# Finding the strain along [111] under uniaxial stress that gives AlFeCo2 (Heusler) a chosen volume per atom

Runs with HSE06 in the unnamed code are used to find the strain along [111] under uniaxial stress that brings the volume per atom of AlFeCo2 (Heusler) to 11.44 Å³, within 0.02 Å³. The choice is limited to -1.5, -0.75, 0, +0.75 and +1.5 %, since runs are possible only there.

The first run, at −1.5 %, gives 11.36 Å³.

So far the result is too low, and stretching a crystal usually gives it more volume. The search therefore continues with −0.75 %, giving 11.43 Å³. This is within the tolerance, so the search ends after two runs.